Here we search for the pressure at which the volume per atom of VGaPb2O6 (P4/mmm) equals 11.24 Å³ to within 0.04 Å³, using PBEsol in CP2K 2026.2. Calculations are only available at the following settings: 0, 4, 8 and 12 GPa.

The starting point is 0 GPa, with a result of 11.94 Å³. With the value too high at this point, the physics helps: pressure lowers the volume per atom. Following that, the next setting is 8 GPa, which gave 11.44 Å³.

From a straight line through the two latest points, the target should lie near 11.2 GPa. At 12 GPa, the nearest available setting, we get 11.23 Å³. This is close enough to the target of 11.24 Å³, and the search ends after three runs.